Which of 12 crystals of four elements has a volume per atom of 23.954 Å³, within 0.700 Å³? To answer this, we run vdW-DF-C09 calculations in SIESTA, one candidate at a time.

The following table gives the mean atomic mass for each candidate, which is known before the search.

| candidate | structure | mean atomic mass (u) |
|---|---|---|
| SrZr2SnO6 | P4/mmm | 48 |
| BiSbTe2Se | R3m | 133 |
| GeBi2Te3Se | R3m | 136 |
| RbAlPBr | Cc | 56 |
| SbAsTe2S | Cm | 97 |
| AlGaIn2Sb4 | R3m | 102 |
| La2Al4Cu3Ag3 | Amm2 | 75 |
| Ge2As2Te4S | R3m | 93 |
| Al4CoNi2Ir | Pmmm | 60 |
| Sr2HfSnO6 | P4/mmm | 57 |
| WMoTe2Se2 | P-6m2 | 115 |
| CoCuSnBi | P3m1 | 113 |

The choice follows a trend from earlier results. In crystals of four elements, the volume per atom is mostly larger when the mean atomic mass is higher.

We begin the search with La2Al4Cu3Ag3. Its volume per atom comes out as 18.323 Å³.

With the result below the target, we turn to a higher mean atomic mass. The candidate SbAsTe2S has a mean atomic mass of 97 u and gives 27.194 Å³.

Drawing a straight line through the last two points, we find the target at a mean atomic mass of roughly 89 u. We choose Ge2As2Te4S, whose mean atomic mass of 93 u lies closest, and obtain 26.820 Å³.

For the target of 23.954 Å³, the rule and the results so far narrow the mean atomic mass to the range between 75 u and 93 u. None of the remaining candidates lies in that range, so the search finds no crystal. Ge2As2Te4S's value of 26.820 Å³ is the closest I obtain.